The aim of this series is to determine at which biaxial strain in the (001) plane the minimum direct gap of Bi4PIO4 (C2/m) reaches 0.253 eV, within 0.006 eV. Calculations with revPBE+D3(BJ) in SIESTA 5.4.2 are used to answer this. Structural relaxation had been carried out in advance with PBEsol, and the resulting geometries were used as given. Calculations can be carried out only at the following settings: -0.75, 0, +0.75 and +1.5 %.

The initial run was made at 0 % and produced 0.300 eV. This value is too high, and a single run does not show in which direction to proceed. A second run was therefore made at −0.75 %, giving 0.253 eV. The tolerance is met, and the search is accordingly closed.